The goal is a density of 4.892 g/cm³ for GaIn2P3 (Imm2), within 0.040 g/cm³, by adjusting the share of P replaced by As. The runs below were done with MACE-MPA-0 in MACE 0.3.16. Of all the settings one might want, only 0, 16.7, 50, 83.3 and 100 % can actually be computed.

Starting at 0 %, the calculation gives 4.389 g/cm³. The first run used a setting at one end of the range, and its value came out too low. That leaves only the settings on one side, so the next run uses 16.7 %. It gives 4.556 g/cm³.

Fitting a straight line to the last two runs gives roughly 50 %. Taking the nearest available setting, 50 %, the result is 4.870 g/cm³. That is within tolerance of the target, so the search stops here.